Adjusting the pressure to reach a wanted minimum direct gap in PbTe (rock salt)

The task is to find the pressure that brings the minimum direct gap of PbTe (rock salt) to 0.62 eV, within 0.01 eV. Each run is a calculation with PBEsol in VASP. The allowed settings are 0, 0.5, 1, 1.5 and 2 GPa, and no others.

Start with a run at 0 GPa. This gives 0.65 eV. The first setting lies at the end of the range. Its value is too high. So the search continues on the one side that is left, with 1 GPa. This gives 0.60 eV. We draw a straight line through the last two results. It meets the target near 0.60 GPa. We run at 0.5 GPa, the closest setting, and get 0.63 eV. The tolerance is met. The search took three runs.